Finding the shear strain between [110] and [001] at which CdHgS2 (P-4m2) reaches a given mean nearest-neighbour distance

In this exercise we look for the shear strain between [110] and [001] at which CdHgS2 (P-4m2) has a mean nearest-neighbour distance of 2.5304 Å, within 0.0010 Å. The calculations are done with Stillinger-Weber in LAMMPS. Only the settings 0, +2.25, +4.5 and +6.75 % are open to calculation, so the search proceeds over this list alone.

The first run, at +6.75 %, gives 2.5085 Å. The first run sat at the very edge of the available settings, and its value came out too low. That leaves only one direction in which to move, so the next run uses +4.5 %. The result is 2.5152 Å. From a linear estimate through the last two runs, the target should lie near -0.6 %. The closest setting on offer is 0 %, which gives 2.5299 Å. The run at 0 % gives 2.5299 Å, which is close enough to 2.5304 Å, so the search ends after three runs.